What we set out to find was the strain along [0001] under uniaxial stress that brought the minimum direct gap of Al3GaIn2N6 (P31m) to 1.75 eV within 0.02 eV, using RPBE calculations in SIESTA. Before any of this, the crystal structures had been relaxed with PBE. Only the settings -2.4, -1.2, 0, +1.2 and +2.4 % are admissible for the calculations.

Our first try was at -1.2 %, which came out at 1.67 eV. The value so far was too low. One point could not tell us the direction, so a second run at +1.2 % was needed, and it gave 1.47 eV. From the last two runs, a linear estimate gave about -2.2 %. We could not run exactly there, so we took -2.4 % and got 1.76 eV. That landed within the tolerance, which ended the search.

The table below lists every run described above, in the order they were made.

```
strain (%)	minimum direct gap (eV)
-1.2	1.67
1.2	1.47
-2.4	1.76
```